Problem: which of 12 crystals that contain zirconium has a mean nearest-neighbour distance of 2.2023 Å, within 0.0100 Å? The mean nearest-neighbour distance is calculated for one candidate at a time with MACE-MPA-0 in MACE 0.3.16. Already available for each candidate is its mean atomic mass, as listed here.

```json
[
  {"candidate": "ZrRuN", "structure": "Pmn2_1", "mean atomic mass (u)": 68.8},
  {"candidate": "ZrTi3O8", "structure": "Cmmm", "mean atomic mass (u)": 30.2},
  {"candidate": "Sr2ZrPbO6", "structure": "P4/mmm", "mean atomic mass (u)": 57.0},
  {"candidate": "Ba3Zr2PbO9", "structure": "P-3m1", "mean atomic mass (u)": 63.0},
  {"candidate": "Rb4ZrSe4", "structure": "P-43m", "mean atomic mass (u)": 83.2},
  {"candidate": "ZrNbO4", "structure": "R-3m", "mean atomic mass (u)": 41.4},
  {"candidate": "Zr4HfAlN6", "structure": "Pm", "mean atomic mass (u)": 54.5},
  {"candidate": "ZrWO5", "structure": "Pm", "mean atomic mass (u)": 50.7},
  {"candidate": "ZrNb2N3", "structure": "I4/mmm", "mean atomic mass (u)": 53.2},
  {"candidate": "ZrHf2GeO8", "structure": "P2", "mean atomic mass (u)": 54.1},
  {"candidate": "ZrTiO4", "structure": "P4/mmm", "mean atomic mass (u)": 33.8},
  {"candidate": "SrZrTi2O6", "structure": "P4/mmm", "mean atomic mass (u)": 37.1}
]
```

Earlier results for crystals that contain zirconium show that those with a higher mean atomic mass mostly have a larger mean nearest-neighbour distance. This guides the choice of the next candidate.

A first calculation on SrZrTi2O6 returns 2.0866 Å. As the value falls short of the target, the next candidate should have a higher mean atomic mass. This is ZrWO5, at 50.7 u, which gives 1.9401 Å. Contrary to expectation, ZrWO5 takes us further from the target, a sign that mean atomic mass is not all that counts. We continue searching. To bring the value up, the next candidate has a higher mean atomic mass: Ba3Zr2PbO9 (63.0 u). It returns 2.3051 Å. From a linear estimate, the target corresponds to a mean atomic mass near 59.5 u. The closest remaining crystal is Sr2ZrPbO6, at 57.0 u, and its result is 2.2771 Å. To bring the result down, the search picks a crystal with a lower mean atomic mass: ZrNb2N3 (53.2 u). It gives 2.2030 Å. Since this crystal meets the target, the search is complete after five runs.